The aim is to find the strain along [010] under uniaxial stress at which the volume per atom of YScTa2O8 (P2) reaches 12.72 Å³, within 0.01 Å³. This is determined by calculations with MACE-MPA-0 in MACE. Runs can be performed at -1, 0, +1 and +2 %, and at no other setting.

The first run, at 0 %, gives 12.60 Å³.

It is known that stretching a crystal usually gives it more volume. As the value was too low, the search moved to +1 %, and the result was 12.66 Å³.

From a straight line through the two latest runs, the target lies at about +2.0 %. The nearest setting available is +2 %. It gives 12.72 Å³.

This is within the tolerance, and the search was stopped after three runs.